A target transverse speed of sound among crystals that contain silicon

We ask which of 14 crystals that contain silicon has a transverse speed of sound of 5.377 km/s, within 0.200 km/s. We compute the transverse speed of sound for one candidate at a time with r2SCAN in the unnamed code.

We list the candidates together with their known mean atomic masses.

```
candidate     structure  mean atomic mass (u)
TaNiSi     half-Heusler                  89.2
SiC               P-6m2                  20.0
Mo2SiGe3           Amm2                  73.0
SiC                C2/m                  20.0
SiGe3             P-4m2                  61.5
Si7Ge4Sn             Cm                  50.5
MgSiAs2           I-42d                  50.6
TiTaSi2            R-3m                  71.2
HfNbSi             P3m1                  99.8
V4SiC3         P6_3/mmc                  33.5
HfSi2              Cmcm                  78.2
PtSi               Pnma                 111.6
MoSiGe           P4/nmm                  65.6
SiGe5N8             I-4                  35.9
```

The choice of candidates follows a trend in earlier results for crystals that contain silicon. There, a higher mean atomic mass mostly comes with a lower transverse speed of sound.

We compute MgSiAs2 first and obtain 3.001 km/s.

The value lies below the target, so we move to a lower mean atomic mass. SiC (P-6m2) has 20.0 u and gives 7.517 km/s.

A linear estimate from the last two results suggests a mean atomic mass near 34.5 u. The closest remaining candidate is V4SiC3, with 33.5 u. Its result is 5.359 km/s.

The target, 5.377 km/s, is thus met by this crystal. In total the search took three runs.